Objective: identify which of 13 crystals of three elements has a formation energy of -0.81 eV/atom, within 0.03 eV/atom. The formation energy is calculated for one candidate at a time with PBE+D3(BJ) in GPAW. Table: mean nearest-neighbour distance of each candidate, taken from earlier calculations.

\begin{tabular}{lrr}
\hline
candidate & structure & mean nearest-neighbour distance (Å) \\
\hline
LiCu2P2 & I4/mmm & 2.3576 \\
Nb3SnS8 & R3m & 2.4755 \\
LiZnGe & P6\_3mc & 2.5753 \\
W2TeS3 & P-3m1 & 2.4651 \\
AuBiCl4 & Cmmm & 2.6848 \\
Sc2SeS2 & P-3m1 & 2.4498 \\
GaAuTe2 & P4/nmm & 2.8565 \\
MoSnSe4 & P-6m2 & 2.6395 \\
Mo2TeSe3 & Cm & 2.5564 \\
YMoSe3 & P3m1 & 2.5523 \\
NbMoSe4 & P-6m2 & 2.5586 \\
BiSbTe4 & Pmn2\_1 & 3.0488 \\
HfSnSe4 & P2/m & 2.6881 \\
\hline
\end{tabular}

Earlier results for crystals of three elements show that those with a larger mean nearest-neighbour distance mostly have a higher formation energy. This guides the choice of candidates. For Sc2SeS2, the first crystal calculated, the formation energy comes out as -1.54 eV/atom. The value is too low. HfSnSe4, with its larger mean nearest-neighbour distance of 2.6881 Å, is calculated next and yields -0.80 eV/atom. This crystal meets the criterion, which concludes the search.